# Screening crystals of space group C222 for a required effective electron mass

Using PBE in CP2K, we calculate the effective electron mass of 9 crystals of space group C222 one by one until we find a value within 0.030 mₑ of 0.209 mₑ.

The band gaps of the candidates, known from earlier calculations, are as follows:

| candidate | band gap (eV) |
|---|---|
| Al2SbAs | 1.197 |
| Zr3HfS8 | 0.343 |
| Zr2HfSiO8 | 3.350 |
| Si4GeSnO12 | 3.502 |
| Zr3HfO8 | 3.996 |
| ZrHfGe2O8 | 2.661 |
| MgZn4CdSe2S4 | 1.557 |
| YSc4Ga2InN8 | 1.170 |
| ZrGe2O6 | 3.930 |

Among crystals of space group C222, a larger band gap has mostly gone with a larger effective electron mass in earlier results, and this guides which candidate to try next. The first candidate is YSc4Ga2InN8, and its effective electron mass comes out at 0.249 mₑ. Since the value is too high, the next choice is Zr3HfS8, whose band gap of 0.343 eV is smaller. It yields 0.210 mₑ. This crystal meets the target of 0.209 mₑ within the tolerance, so it is the one we were looking for, found after two runs.